**Search over strain along a shortest lattice vector under uniaxial stress for a target electron affinity in WMoSe4 (single layer)**

Calculations with HSE06@PBE in GPAW were used to determine at which strain along a shortest lattice vector under uniaxial stress the electron affinity of WMoSe4 (single layer) comes to 3.36 eV, within 0.01 eV. Each structure entered these calculations after a prior relaxation with PBEsol. Runs are available at 0, +0.8, +1.6 and +2.4 % and at no other settings, which means the setting in question can only be one of these.

Starting at 0 %, the calculation gives 3.28 eV.

The first run sat at one end of the available settings, and its value came out too low. That left settings on one side only, so the search moved to +0.8 %, which gave 3.29 eV.

Continuing in the same direction, the next run at +2.4 % gives 3.36 eV.

This lies within the tolerance, so the search ends here after three runs.

The following table gathers these runs, ordered as they were performed.

```
strain (%)  electron affinity (eV)
0                             3.28
0.8                           3.29
2.4                           3.36
```